Search for the pressure that gives ZnCrFeHg (P4mm) a target lattice parameter a

The search concerns ZnCrFeHg (P4mm): which pressure gives a lattice parameter a of 3.0489 Å, within 0.0020 Å? It is carried out with SevenNet-0 in SevenNet. Runs are restricted to the settings 0, 2, 4, 6 and 8 GPa.

The first run is made at 0 GPa. Result: 3.0859 Å. The value so far is too high. Since pressure usually shortens the lattice parameters, 4 GPa was run next. It gave 3.0649 Å. Not far enough yet. Continuing in the same direction, the run at 6 GPa gives 3.0570 Å. A straight line through the two latest results meets the target at about 8.1 GPa. The setting 8 GPa is taken as nearest and gives 3.0499 Å. The target of 3.0489 Å is met within the tolerance. The search is complete after four runs.